### Selecting from crystals that contain silicon by band gap on the k-point mesh

Which of the 12 crystals that contain silicon reaches a band gap on the k-point mesh of 2.56 eV, within 0.10 eV, follows from calculations with PBE+U in VASP, run for one candidate at a time. Zero stands for any gap under 0.1 eV. Each candidate already has a calculated formation energy from earlier work, listed here:

| candidate | structure | formation energy (eV/atom) |
|---|---|---|
| Li2CrSiO5 | Pmn2_1 | -2.57 |
| MnCu2SiO4 | Pc | -1.85 |
| LaGdSiP9 | P2_1/m | -0.46 |
| Zn3FeSi2O8 | P2_1/c | -2.34 |
| NaGdSi2O6 | P-1 | -3.31 |
| Ca3Co2Si4O14 | Cm | -2.91 |
| RbVSiO4 | Pna2_1 | -2.75 |
| Gd2W3Si4 | P2_1/c | -0.48 |
| Ca4GdSiGe2 | I4/mcm | -0.55 |
| RbGd2Si4 | Ima2 | -0.19 |
| RbVSi3O9 | P-6c2 | -2.91 |
| CaV2Si2O8 | P-3c1 | -2.98 |

Among crystals that contain silicon, a higher formation energy mostly goes with a smaller band gap on the k-point mesh, according to earlier results. The search uses this to choose candidates. The first result, for Li2CrSiO5, is 1.25 eV. The value is too low, so NaGdSi2O6, with a lower formation energy of -3.31 eV/atom, comes next and gives 4.26 eV. The value is too high, so RbVSiO4, with a higher formation energy of -2.75 eV/atom, comes next and gives 2.51 eV. The search ends here, after three runs, with this crystal as the answer.